Finding the biaxial strain in the (001) plane at which PbTiO3 (P4mm) reaches a given density

In this exercise, the biaxial strain in the (001) plane is varied until the density of PbTiO3 (P4mm) equals 7.76 g/cm³ within 0.01 g/cm³. The values are calculated with PBEsol using VASP. The admissible settings for a run are -2, -1, 0 and +1 %. No other values can be treated.

We begin at 0 %, which yields 8.00 g/cm³. Because the value is too high and its dependence on the setting is not yet known, a second run follows at -1 %. It gives 7.88 g/cm³. A linear estimate from the last two results places the target near -2.0 %. We therefore run at -2 %, the nearest setting available, and obtain 7.76 g/cm³. The result therefore meets the target within the tolerance. In total, three runs were needed.